We search 16 crystals with the wurtzite structure for a volume per atom of 27.71 Å³ within 0.80 Å³, running revPBE in SIESTA 5.4.2 on one candidate after another. The mean atomic mass is known beforehand for each candidate:

```
candidate  mean atomic mass (u)
InP                          73
BeTe                         68
MgTe                         76
BeSe                         44
GaN                          42
AlAs                         51
NbN                          53
AlSb                         74
VN                           32
SiC                          20
InN                          64
SiSn                         73
BN                           12
AlN                          20
ZnO                          41
HgO                         108
```

Earlier results show a trend within crystals with the wurtzite structure. A higher mean atomic mass mostly comes with a larger volume per atom, which points to the next candidate.

The search begins with InN. Its volume per atom comes out at 16.75 Å³. To raise the value, we pick a crystal with a higher mean atomic mass, MgTe at 76 u. It gives 35.63 Å³. Too high. The next choice is BeTe, with a lower mean atomic mass of 68 u, and it returns 23.00 Å³. The value undershoots, so we select AlSb, whose mean atomic mass of 74 u is higher. This gives 30.91 Å³. To bring the value down, we pick a crystal with a lower mean atomic mass, InP at 73 u. It gives 27.41 Å³. That value meets the target, which identifies this crystal and ends the search.